**Finding a crystal with a chosen substitution energy among iron-doped crystals that contain nickel**

Problem: among 10 iron-doped crystals that contain nickel, find one with a substitution energy within 0.05 eV of -0.42 eV. Method: SevenNet-l3i5, in SevenNet, calculating one candidate after another. Earlier calculations give the distance to the site's neighbours of each candidate, listed in the table below.

```
candidate   crystal structure                      defect  mean distance to neighbours (Å)
Al6CoNi                 P-6m2  Fe-doped, cell of 32 atoms                           2.5895
Co3NiSi8                 Pmmm  Fe-doped, cell of 24 atoms                           2.3234
Ti3Ni13                 P-6m2  Fe-doped, cell of 48 atoms                           2.5264
Ni4CuAuSn2               R-3m  Fe-doped, cell of 32 atoms                           2.8331
CoNi3Si8                 Cmmm  Fe-doped, cell of 24 atoms                           2.3194
Ni                        fcc  Fe-doped, cell of 27 atoms                           2.4767
Co3NiB2                  Cmmm  Fe-doped, cell of 36 atoms                           2.4819
TiAlNi2               Heusler  Fe-doped, cell of 32 atoms                           2.5392
Co2Ni3Si10               Immm  Fe-doped, cell of 30 atoms                           2.3326
Ni3Pt              Cu3Au type  Fe-doped, cell of 32 atoms                           2.5646
```

Among iron-doped crystals that contain nickel, a larger distance to the site's neighbours mostly goes with a higher substitution energy, according to earlier results. This helps us choose the next candidate.

Starting with Fe-doped Al6CoNi, we find a substitution energy of -0.23 eV. This is too high, so we turn to a crystal with a smaller distance to the site's neighbours: Fe-doped TiAlNi2, with 2.5392 Å. It gives 1.70 eV. Contrary to the rule of thumb, Fe-doped TiAlNi2 takes us further from the target. Other factors besides the distance to the site's neighbours must play a role, and we carry on. Since the value is too high, we look for a smaller distance to the site's neighbours. Fe-doped CoNi3Si8, at 2.3194 Å, gives -0.69 eV. From a straight line through the last two results we estimate a distance to the site's neighbours of 2.3442 Å. The nearest candidate left is Fe-doped Co2Ni3Si10, with 2.3326 Å, giving -0.51 eV. This is too low, so we turn to a crystal with a larger distance to the site's neighbours: Fe-doped Ni, with 2.4767 Å. It gives -0.41 eV. The result fits the target of -0.42 eV, so this is the crystal we wanted. In all, the search took five runs.